### Finding the share of N replaced by C that gives Hf3Nb5N8 (Amm2) a chosen lattice parameter c

Task: find the share of N replaced by C that gives Hf3Nb5N8 (Amm2) a lattice parameter c of 12.856 Å, within 0.006 Å. The answer comes from PBE calculations done in SIESTA 5.4.2. The search is limited to the settings 0, 25, 62.5, 87.5 and 100 %, since runs are possible there and nowhere else.

Starting at 62.5 %, the calculation gives 12.807 Å. The value lies below the target. Since the direction is not yet known, a second run follows at 87.5 %. It gives 12.859 Å. That lies within the tolerance around the target of 12.856 Å. The search stops here.